Search over biaxial strain in the (001) plane for a given band gap of Ge4Se3S (Pm)

Task: set the biaxial strain in the (001) plane so that the band gap of Ge4Se3S (Pm) is 1.612 eV, within 0.060 eV. Method: GLLB-SC. Program: GPAW 26.7.0. These calculations start from structures relaxed with another method, rev-vdW-DF2. The available settings are -1, 0, +1 and +2 %. No other setting can be run.

Start at 0 %. The run gives 1.436 eV. The value so far is too low. A second run follows at +1 %, to see which way to go. Result: 1.714 eV. The target 1.612 eV falls between two neighbouring settings, 0 % and +1 %. Neither result is within the tolerance. The search stops here. The nearest result comes from +1 % and is 1.714 eV. Interpolating linearly, the target would be reached at about +0.6 %.